## Looking through crystals of space group Pm that contain selenium for the right band gap

The question was which of 14 crystals of space group Pm that contain selenium has a band gap of 0.88 eV, within 0.06 eV. I calculated the band gap one candidate at a time with r2SCAN+D3(BJ) in the unnamed plane-wave code.

From calculations done before, the volume per atom of each candidate is as follows:

| candidate | volume per atom (Å³) |
|---|---|
| ThSe2S | 28.07 |
| NbWSe2S2 | 20.02 |
| Ga4Se3S | 23.81 |
| Nb2WMoSe4S4 | 20.01 |
| W4Te3Se5 | 22.50 |
| Re2W2Se7S | 20.07 |
| BiSb3Se4S2 | 26.95 |
| TiPtSe2S2 | 20.39 |
| ZrTiSe2S4 | 20.62 |
| Mo2SeS3 | 18.53 |
| Bi4Te2SeS3 | 29.39 |
| Th2Se3S3 | 27.52 |
| HfTiSe6 | 22.60 |
| ZrHf2WSe3S5 | 22.15 |

Among crystals of space group Pm that contain selenium, a larger volume per atom has mostly gone with a larger band gap in earlier results. That steered which candidate I picked next.

First up was HfTiSe6, with a result of 0.33 eV.

With the result too low, Th2Se3S3 came next because of its larger volume per atom (27.52 Å³). It gave 1.85 eV.

A linear estimate from the last two results gives a volume per atom of about 24.38 Å³. The nearest candidate still left was Ga4Se3S (23.81 Å³), which gave 1.59 eV.

Unfortunately, the search ended without finding it. What the results and the search rule point to is a volume per atom between 22.60 Å³ and 23.81 Å³, and there is no untested candidate left in that range. The closest value was that of HfTiSe6, at 0.33 eV.